## Searching among crystals that contain indium for a crystal with a chosen band gap

Target for this search: a band gap of 2.1 eV, within 0.1 eV, among 9 crystals that contain indium. Candidates are calculated in turn with G0W0@PBE in VASP. The crystal structures used here had been relaxed beforehand with r2SCAN.

The table gives the known mean atomic mass of every candidate.

| candidate | structure | mean atomic mass (u) |
|---|---|---|
| InAlSb2 | R3m | 96 |
| Ga2InP3 | I-4m2 | 58 |
| Ga2In2AsP3 | Pm | 67 |
| YSc2InN4 | P2/m | 44 |
| AlGaIn2As4 | Amm2 | 78 |
| AlInP2 | P-4m2 | 51 |
| YScIn2N4 | Cm | 52 |
| Sc2GaInSe6 | R3 | 75 |
| Y2ScIn3N6 | C2 | 54 |

For crystals that contain indium, earlier results indicate that band gap mostly falls where mean atomic mass is higher. The search uses this to pick candidates. Starting with Ga2InP3, the calculation gives 1.9 eV. The value lies below the target. A candidate with a lower mean atomic mass is needed. AlInP2, at 51 u, gives 2.1 eV. With this result the crystal that was looked for has been found.